Matching a desired volume per atom across crystals of space group Cm that contain silicon

Among 9 crystals of space group Cm that contain silicon, we searched for one with a volume per atom of 13.398 Å³, within 0.300 Å³, calculating one candidate at a time with VASP 6.6.1 at the PBEsol level. The previously known mean atomic masses of the candidates are collected in the following table.

| candidate | mean atomic mass (u) |
|---|---|
| Si7Ge4Sn | 50.5 |
| TaW3Si6Ge2 | 87.2 |
| Ag2HgSiTe3O | 105.4 |
| Co2NiPt5Si8 | 86.0 |
| SiGe5C4 | 43.9 |
| Mn2WSiO7 | 39.4 |
| Si3Ge2Pb3C4 | 74.9 |
| Zr2HfTi4TaSi8 | 59.9 |
| Si3Ge2SnC2 | 46.5 |

For crystals of space group Cm that contain silicon, earlier results indicate that the volume per atom is mostly larger where the mean atomic mass is higher. We use this to guide the choice.

1. The first candidate is Si3Ge2SnC2, with a calculated volume per atom of 15.901 Å³.
2. As the result is too high, Mn2WSiO7 was taken next because of its lower mean atomic mass, 39.4 u, and it gives 12.534 Å³.
3. On a linear estimate from the two most recent results, the target corresponds to a mean atomic mass near 41.2 u. The closest remaining candidate is SiGe5C4, at 43.9 u. Its result is 13.168 Å³.

Since this lies within the tolerance, this crystal is the one that was looked for, and three runs were needed in all.